This section searches 11 crystals that contain arsenic for one with a Young's modulus of 27.1 GPa. A deviation of 2.0 GPa is allowed. Each candidate is calculated separately with PBE+D3(BJ) in the unnamed plane-wave code.

The table below lists the formation energy of each candidate. These values come from earlier calculations.

```
candidate,formation energy (eV/atom)
As4Te3S3 (P2/m),-0.06
TiAsCl (P3m1),-0.92
LiAsI4 (C2/m),-0.84
LuTlAsCl (R3m),-1.16
Sb2As2Te3S3 (C2/m),-0.14
As2S3 (C2/m),-0.21
AsCl5 (P2_1/c),-0.55
TaAsBr8 (P2/m),-0.85
Cd2AsCl (R3m),-0.34
BiAsTe2Se (R3m),-0.16
CaAsTe3 (R-3),-0.51
```

We use a trend to guide the search. For crystals that contain arsenic, earlier results link a higher formation energy to a higher Young's modulus in most cases.

1. The search begins with Sb2As2Te3S3. Its Young's modulus is 63.3 GPa.
2. This is too high. The next choice is LiAsI4, which has a lower formation energy of -0.84 eV/atom. Its result is 25.9 GPa.

The target of 27.1 GPa is met within the tolerance. The search over crystals took two runs.